The question for this part of the work was which of 12 crystals that contain strontium reaches a Debye temperature of 380 K, within 9 K. We answered it with SevenNet-l3i5 calculations in SevenNet, one candidate after another. Previous calculations provide the volume per atom for all candidates, which are summarised in the table that follows.

| candidate | structure | volume per atom (Å³) |
|---|---|---|
| Sr3ZrRuO7 | I4mm | 14.58 |
| SrHf2PbO6 | Fm-3m | 14.29 |
| BaSrTa2O6 | P4/mmm | 13.78 |
| SrZrNi4Si4 | P4mm | 14.85 |
| Sr2ZrTiO6 | Fm-3m | 13.47 |
| BaSrZr2O6 | P4/mmm | 15.09 |
| Sr3HfTi2O9 | P-3m1 | 12.89 |
| BaSrTi2O6 | R3m | 12.95 |
| Sr2PdSe3 | Immm | 27.92 |
| Ba2SrNb3O9 | P-3m1 | 14.13 |
| SrZr2PbO6 | Pmm2 | 15.08 |
| Sr2ScNbO6 | P4/mmm | 13.79 |

Among crystals that contain strontium, a larger volume per atom has generally gone together with a lower Debye temperature in earlier results, so the search was steered accordingly.

The first candidate was Sr2ZrTiO6, whose Debye temperature came out as 575 K. That was higher than wanted, so the search continued with SrZr2PbO6, which has a larger volume per atom at 15.08 Å³. Its result was 385 K. This is the crystal that was sought, so the search ended here after two runs.